The task is to find which of 11 crystals that contain lithium has a minimum direct gap of 7.2 eV, within 0.3 eV. The minimum direct gap is calculated for one candidate at a time with r2SCAN in the unnamed code. Values of the volume per atom, known from earlier calculations, are available for every candidate:

| candidate | structure | volume per atom (Å³) |
|---|---|---|
| Li2S | Pn-3m | 23.75 |
| Li3N | P6/mmm | 10.88 |
| LiH | rock salt | 8.02 |
| LiF | CsCl type | 7.97 |
| Li2O | antifluorite | 7.97 |
| LiNbO3 | R-3c | 10.62 |
| CsLiBr2 | P4/nmm | 33.44 |
| LiCl | rock salt | 16.70 |
| LiF | rock salt | 7.94 |
| LiAlH4 | I4_1/a | 8.92 |
| LiNbSe2 | P6_3/mmc | 18.22 |

Earlier results for crystals that contain lithium show that those with a larger volume per atom mostly have a smaller minimum direct gap. The search uses this to choose the next candidate. First calculated is LiF (rock salt). Its minimum direct gap comes out as 10.3 eV. The result lies above the target. Next is LiCl, whose volume per atom of 16.70 Å³ is larger, and the calculation gives 7.3 eV. That is within the tolerance, which ends the search with this crystal.